Task: find the biaxial strain in the (0001) plane at which Si5Ge (P3m1) has a volume per atom of 20.72 Å³, give or take 0.06 Å³. Each run uses PET-OMAD-S in UPET. Bear in mind that the runs are limited to -2, -1, 0, +1 and +2 %.

To begin, we take -2 %. This yields 19.78 Å³. The result so far is too low. Physics gives a guide here: stretching a crystal usually gives it more volume. Following it, we choose 0 % and obtain 20.41 Å³. From the last two runs, a linear estimate gives roughly +1.0 %. The closest setting we can use is +1 %. There the value is 20.73 Å³. That is close enough to 20.72 Å³. The search stops after three runs.